We want the lattice parameter b of GaInN2 (R-3m) to be 3.1569 Å, within 0.0090 Å. The question is which share of In replaced by Al gives this. Calculations with PBE in Quantum ESPRESSO answer it. Only the following settings can be computed: 0, 33.3, 66.7 and 100 %.

At 66.7 %, the first calculation gives 3.0495 Å.

We are too low, but one run cannot show the way. The next run is at 33.3 %. It gives 3.1322 Å.

The direction was right. The step was too small. A run at 0 % gives 3.1772 Å.

Compare the neighbouring settings 0 % and 33.3 %. One result lies above 3.1569 Å and one below. Neither is within the tolerance, so no setting fits. The nearer result belongs to 0 %: 3.1772 Å. A straight line between them meets the target at about 15 %.